A target formation energy among crystals that contain silicon

We seek a crystal among 11 crystals that contain silicon with a formation energy of -2.84 eV/atom, within 0.10 eV/atom. The formation energy is computed for one candidate at a time. The calculations use MS2 in GPAW 26.7.0.

Earlier calculations give the volume per atom of each candidate. The table lists these values.

| candidate | structure | volume per atom (Å³) |
|---|---|---|
| ScAuSi | half-Heusler | 19.4 |
| Si5Pb | P3m1 | 22.7 |
| TiSiO4 | Cmmm | 9.2 |
| Rb2SiF6 | Fm-3m | 16.8 |
| SiGe | wurtzite | 21.4 |
| SiGeSn2 | P-4m2 | 27.7 |
| Si6GeSn5 | P3m1 | 26.0 |
| Ag2SiF6 | Fm-3m | 12.6 |
| SnSiO4 | Cmmm | 9.9 |
| Nb2SiS | P6_3/mmc | 16.1 |
| SiGe | P-6m2 | 21.4 |

For crystals that contain silicon, volumes per atom and formation energies mostly rise together in earlier results. So a larger volume per atom points to a higher formation energy. The choice follows this rule.

The first candidate is Ag2SiF6. Its formation energy comes out as -2.02 eV/atom.

This is too high. So a crystal with a smaller volume per atom comes next. That is TiSiO4, with a volume per atom of 9.2 Å³. It gives -2.81 eV/atom.

This matches the target of -2.84 eV/atom. The crystal sought is found after two runs.